## Finding the biaxial strain in the (0001) plane that gives ScGa2InO6 (R3) its desired density

The aim here is to find the biaxial strain in the (0001) plane at which ScGa2InO6 (R3) attains a density of 6.24 g/cm³, to within 0.01 g/cm³. The answer comes from calculations with r2SCAN, run in the unnamed code. Calculations are available only at the following settings: -3, -2, -1 and 0 %.

A first calculation at 0 % yields 6.03 g/cm³. It is well established that stretching a crystal usually lowers its density. As the current result was too low, the setting -1 % was the sensible next choice, and it returned 6.10 g/cm³. On a linear estimate from the last two runs, the target lies near -3.0 %. The nearest setting on offer is -3 %, with a result of 6.24 g/cm³. The value is acceptably close to 6.24 g/cm³, and no further runs are required.

The following table summarises each of these runs in turn, from the first to the last.

```
strain (%),density (g/cm³)
0,6.03
-1,6.10
-3,6.24
```